# Biaxial strain in the (001) plane required for a target mean nearest-neighbour distance in Ga2InSb3 (Imm2)

The question is which biaxial strain in the (001) plane brings the mean nearest-neighbour distance of Ga2InSb3 (Imm2) to 2.6541 Å, within 0.0020 Å. Calculations with PBEsol in VASP answer it. The available settings are limited to -2, -1, 0, +1 and +2 %.

Starting at 0 %, the calculation gives 2.6727 Å.

Stretching a crystal usually moves its atoms apart. With the value too high, the next run uses -1 % and gives 2.6638 Å.

From a straight line through the two latest results, the target is expected near -2.1 %. At -2 %, the nearest setting available, the result is 2.6551 Å.

This is within tolerance. The search ends.